Which of 12 crystals of space group R-3m has a bulk modulus of 188 GPa, within 8 GPa? The bulk modulus is calculated with MACE-MPA-0 in MACE, one candidate at a time.

Before the search, we gather the volume per atom of each candidate from earlier calculations into a table.

```json
[
  {"candidate": "SiSn", "volume per atom (Å³)": 27.06},
  {"candidate": "Mg6CdS7", "volume per atom (Å³)": 18.21},
  {"candidate": "Eu2ZnAl3", "volume per atom (Å³)": 21.69},
  {"candidate": "FeCo2Ni4", "volume per atom (Å³)": 11.12},
  {"candidate": "AlAuS2", "volume per atom (Å³)": 19.90},
  {"candidate": "Ta3Fe3S8", "volume per atom (Å³)": 17.91},
  {"candidate": "Hf3Nb2C5", "volume per atom (Å³)": 12.08},
  {"candidate": "Zr2HfNb2O10", "volume per atom (Å³)": 10.98},
  {"candidate": "Lu4MgZnPd2", "volume per atom (Å³)": 21.75},
  {"candidate": "ScAlN2", "volume per atom (Å³)": 9.98},
  {"candidate": "Ge5SnN8", "volume per atom (Å³)": 10.83},
  {"candidate": "AlInCu2O4", "volume per atom (Å³)": 12.27}
]
```

We can be guided by a trend seen before in crystals of space group R-3m: those with a larger volume per atom mostly have a lower bulk modulus.

Starting with Eu2ZnAl3, we find a bulk modulus of 52 GPa.

The result is below the target. The next candidate should have a smaller volume per atom, so we take AlInCu2O4 (12.27 Å³) and obtain 130 GPa.

Too low. We therefore choose ScAlN2, whose volume per atom is smaller (9.98 Å³), and find 215 GPa.

Drawing a straight line through the last two points, we expect the target near a volume per atom of 10.71 Å³. The closest remaining candidate is Ge5SnN8, at 10.83 Å³, which yields 193 GPa.

This is the crystal we were looking for, so the search ends after four runs.